### Finding the biaxial strain in the (0001) plane that gives TiFe2 (P6_3/mmc) the wanted density of states near the Fermi level

Which biaxial strain in the (0001) plane gives TiFe2 (P6_3/mmc) a density of states near the Fermi level of 1.29 states/eV per atom, within 0.01 states/eV per atom? Calculations with AM05 in VASP 6.6.1 settle this. The crystal structures used here are relaxed beforehand with PBEsol. Only -4.5, -3, -1.5 and 0 % are available as settings for the runs.

Starting at 0 %, we obtain 1.33 states/eV per atom. We begin at the edge of the range and get a value that is too high. This leaves one direction open, so we continue with −1.5 % and obtain 1.29 states/eV per atom. With this result inside the tolerance, the search is complete.